### Screening of crystals that contain oxygen for a given band gap

Objective: a band gap of 8.61 eV ± 0.20 eV among 11 crystals that contain oxygen. Method: HSE06@PBE in GPAW 26.7.0, one candidate per run. Relaxation of the structures had been done separately with PBEsol.

The known mean atomic mass of each candidate is listed below.

| candidate | mean atomic mass (u) |
|---|---|
| CsCdP3O6 (R3) | 39.48 |
| HfZnO2F2 (R3m) | 52.31 |
| K2HgO2 (I4/mmm) | 62.16 |
| TaAlPb2O6 (P4/mmm) | 71.83 |
| NaICl2O2 (Cmcm) | 42.13 |
| HfSi3O8 (Fmm2) | 32.56 |
| RbLiBi2O6 (R3) | 60.64 |
| LiSiBO4 (I-4) | 15.69 |
| NaLiTa2O6 (Cmmm) | 48.78 |
| HfHgCO (P3m1) | 101.77 |
| YNbO4 (P-4m2) | 40.97 |

For crystals that contain oxygen, earlier results link a higher mean atomic mass to a mostly smaller band gap. The next candidate is chosen on that basis. Starting with RbLiBi2O6, the calculated band gap is 0.57 eV. The result is too low. LiSiBO4, with a lower mean atomic mass (15.69 u), follows and gives 8.48 eV. This is the crystal that was looked for, and the search ends.